### Adjusting pressure to reach a target minimum direct gap for SiGeO4 (P-6m2)

Using GPAW with PBEsol, we determined which pressure brings the minimum direct gap of SiGeO4 (P-6m2) to 4.2 eV, allowing a deviation of 0.1 eV. Runs are available at 0, 2, 4 and 8 GPa and at no other settings.

The first run, at 0 GPa, gives 3.9 eV. Since the first run was made at an extreme setting and the value obtained was too low, the remaining settings all lie on one side. Of these, 2 GPa is the next, and it gives 4.0 eV. As the value moved towards the target without reaching it, we went on to 8 GPa, where the result is 4.5 eV. From the last two runs, a linear estimate puts the target at approximately 4.4 GPa. At 4 GPa, the closest available setting, the value is 4.2 eV. This meets the target within the tolerance, and the search is therefore complete.